# Control of the density of NbW6 (Fmmm) through the strain along [001] under uniaxial stress

This section finds the strain along [001] under uniaxial stress that gives NbW6 (Fmmm) a density of 17.24 g/cm³, within 0.01 g/cm³. All runs used PBE as implemented in VASP. Only -1, -0.5, 0, +0.5 and +1 % are available as settings for the runs.

At 0 %, the result is 17.32 g/cm³. It is known that stretching a crystal usually lowers its density. The result so far was too high, so the next setting was +1 %. This gave 17.24 g/cm³. The result is close enough to 17.24 g/cm³, so no further runs were needed.